The question is which of 11 crystals of space group P-4m2 has a maximum zone-centre phonon frequency without LO shift of 598 cm⁻¹, within 20 cm⁻¹. We calculate the maximum zone-centre phonon frequency without LO shift with PET-OMat-S in UPET, one candidate at a time.

Previous calculations supply the mean nearest-neighbour distance of each candidate. They are summarised in the following table.

| candidate | mean nearest-neighbour distance (Å) |
|---|---|
| Cs2Ge2Br3Cl3 | 2.95 |
| Al2Ni3Cu3 | 2.51 |
| Co2Ni3Ru3 | 2.55 |
| HfSiGe2 | 2.49 |
| Ni3Pt3Sb2 | 2.73 |
| Li2CrTe2 | 2.76 |
| HfMoS4 | 2.50 |
| LuNbO4 | 2.08 |
| Si14GePb | 2.39 |
| Ca2AgAuSb4 | 3.05 |
| Al2Ga3InP6 | 2.40 |

We let earlier results guide the search. For crystals of space group P-4m2, those with a larger mean nearest-neighbour distance have mostly shown a lower maximum zone-centre phonon frequency without LO shift.

Our first calculation was for Ca2AgAuSb4. Its maximum zone-centre phonon frequency without LO shift is 171 cm⁻¹. That is too low, so the next candidate should have a smaller mean nearest-neighbour distance. We chose LuNbO4, whose mean nearest-neighbour distance is 2.08 Å, and it gives 636 cm⁻¹. The target lies lower, so we went to a crystal with a larger mean nearest-neighbour distance: Si14GePb, at 2.39 Å, which gives 481 cm⁻¹. After three runs, we stop here without a suitable crystal. To meet the target of 598 cm⁻¹, the mean nearest-neighbour distance should lie between 2.08 Å and 2.39 Å, as both our results and the search rule indicate. No remaining candidate has mean nearest-neighbour distance in that interval. The closest we came was LuNbO4, with 636 cm⁻¹.